This page records a search among 9 crystals that contain nickel for a net spin moment per atom of 1.18 μB (tolerance 0.04 μB). Calculations were done one by one with PW91 in SIESTA 5.4.2.

For each candidate, the density of states near the Fermi level from earlier calculations is as follows.

```
candidate     structure  DOS within 0.2 eV of the Fermi level (states/eV per atom)
Co2NiIr            Pmmm                                                      1.497
FeNi               R-3m                                                      0.906
MnCoNi5Pd          Pmm2                                                      1.222
MnNi3        Cu3Au type                                                      0.918
Ni3Pd              Cmmm                                                      1.672
LaNi5            P6/mmm                                                      0.971
Fe2Co2NiPd3        P2/m                                                      0.896
Fe2Ni         CdI2 type                                                      0.964
FeNi3              Cmmm                                                      1.039
```

I chose the next candidate using a trend from earlier results for crystals that contain nickel: where the density of states near the Fermi level is higher, the net spin moment per atom is mostly smaller. The first candidate is Ni3Pd, and its net spin moment per atom comes out as 0.59 μB. Since the result is below the target, I picked MnCoNi5Pd, with a lower density of states near the Fermi level of 1.222 states/eV per atom. Its result is 1.08 μB. Drawing a straight line through the last two results points to a density of states near the Fermi level near 1.130 states/eV per atom. I ran FeNi3, with 1.039 states/eV per atom, and got 1.20 μB. This crystal is the match, and the search is finished after three runs.